We searched 11 crystals that contain calcium for a band gap of 3.3 eV within 0.1 eV, calculating one candidate at a time with LDA in VASP.

Earlier calculations give the formation energy of each candidate:

| candidate | formation energy (eV/atom) |
|---|---|
| Ca2Mg4Te3S3 (C2/m) | −1.39 |
| Sr2CaZr3O9 (Cmmm) | −3.61 |
| BaCaTi2O6 (P4/mmm) | −3.52 |
| BaCa2Sb2 (P-3m1) | −1.09 |
| Ca2TiNbSe6 (P-3m1) | −1.16 |
| BaCa2As2 (P-3m1) | −1.21 |
| CaCo2O4 (Pnma) | −2.05 |
| BaCaHf2O6 (Fm-3m) | −3.71 |
| Ca2MgO3 (P-3m1) | −3.25 |
| Ca2TaBiO6 (P4/mmm) | −2.48 |
| CaHg (CsCl type) | −0.68 |

For crystals that contain calcium, earlier results mostly pair a higher formation energy with a smaller band gap, and this guides the search.

First up is BaCaTi2O6: 1.8 eV. Too low. Next is BaCaHf2O6, with the lower formation energy of −3.71 eV/atom, giving 3.5 eV. The last two results, joined by a straight line, suggest a formation energy of roughly −3.69 eV/atom. The remaining candidate nearest to it, Sr2CaZr3O9 at −3.61 eV/atom, yields 3.3 eV. That is within tolerance. This crystal is the one looked for, and the search ends.